Here the goal is a density of 8.3 g/cm³ for HgTe (zinc blende), to within 0.1 g/cm³, by adjusting the pressure. I did the calculations with PBE+D3(BJ) in CP2K 2026.2. For this I'm restricted to runs at 0, 2, 4, 6 and 8 GPa.

My first run was at 0 GPa, which gives 7.7 g/cm³. At this point the value is too low. Since pressure raises the density, I moved to 2 GPa, which gave 8.0 g/cm³. Fitting a straight line to the last two points puts the target near 4.0 GPa, so I ran the closest available setting, 4 GPa, and got 8.3 g/cm³. Since this is within the tolerance, I ended the search here.